**Searching crystals that contain zirconium for a target Young's modulus**

The search asks which of 11 crystals that contain zirconium has a Young's modulus of 63 GPa, within 10 GPa. The Young's modulus is calculated with PET-OMat-S in UPET 0.3.1, one candidate at a time. Values of the volume per atom for all candidates, taken from earlier calculations, appear in the following table.

```
candidate     structure  volume per atom (Å³)
LiZr4AlC2         P-6m2                 18.08
Zr2HfTaFe8         P3m1                 13.99
Zr2VCN2            Immm                 11.39
Zr2HfNbW4Si8         Pm                 15.59
ZrZnCu2Se4         Aem2                 23.72
ZrNb2Ga9           C2/m                 16.59
Zr3Al2W3C4         P3m1                 13.86
ZrTi2N3            Cmcm                 10.58
ZrTaNbGa9            Cm                 16.55
Zr4ZnAlC2         P-6m2                 17.30
Zr10Ge7           P-31m                 19.67
```

Earlier results for crystals that contain zirconium show that those with a larger volume per atom mostly have a lower Young's modulus, and this guided the choice of candidates. The search begins with ZrTaNbGa9, and the calculation gives 181 GPa. Since the value lies above the target, the search moves to a larger volume per atom and takes Zr10Ge7 (19.67 Å³), which yields 166 GPa. To bring the value down, the search turns to ZrZnCu2Se4, which has a larger volume per atom of 23.72 Å³. Its result is 34 GPa. The search therefore closed without finding a suitable crystal. Both the rule that guided it and the values obtained so far suggest a volume per atom between 19.67 Å³ and 23.72 Å³, yet none of the candidates still untried lies within those bounds. The value for ZrZnCu2Se4, 34 GPa, was the closest one reached.